A target work function among films that contain niobium

Which of 16 films that contain niobium has a work function of 3.19 eV, within 0.06 eV? The work function is calculated for one candidate at a time, with r2SCAN in VASP 6.6.1.

The table lists the candidates with their mean nearest-neighbour distance. The values come from earlier calculations.

```
candidate,crystal structure,film,mean nearest-neighbour distance (Å)
NbAlNi2(110),Heusler,8.4 Å,2.4657
TaNbN2(11-20),P-6m2,5.9 Å,2.1066
Nb2VCN2(110),I4/mmm,4.3 Å,2.1007
NbAlCo2(110),P4/mmm,5.9 Å,2.4966
NbNi3(100),Pmmn,8.4 Å,2.4928
TaNbRu2(110),P4/mmm,10.7 Å,2.6488
Nb2Mo3(100),C2/m,12.9 Å,2.6485
NbWSi2Ge2(100),C2/m,16.3 Å,2.6123
TaNbAs4(010),Cm,5.1 Å,2.5456
Ta2NbC3(001),Cmcm,8.9 Å,2.1321
NbAsP(100),C2/m,15.8 Å,2.4586
Ta2NbIr(110),Heusler,9.0 Å,2.7069
ZrNb2CN2(010),Immm,6.7 Å,2.1668
TiNbSi3Ge(100),C2,4.2 Å,2.5617
TiNbC2(11-20),R-3m,4.6 Å,2.1461
TaNbSe8(100),P422,5.9 Å,2.4109
```

For films that contain niobium, earlier results link a larger mean nearest-neighbour distance with a larger work function in most cases. The choice of the next candidate followed this rule.

1. The search starts with Ta2NbC3(001). The result is 3.49 eV.
2. This exceeds the target. Nb2VCN2(110) is chosen next, since its mean nearest-neighbour distance of 2.1007 Å is smaller. The result is 3.19 eV.

This crystal is the one sought. The search needed two runs in total.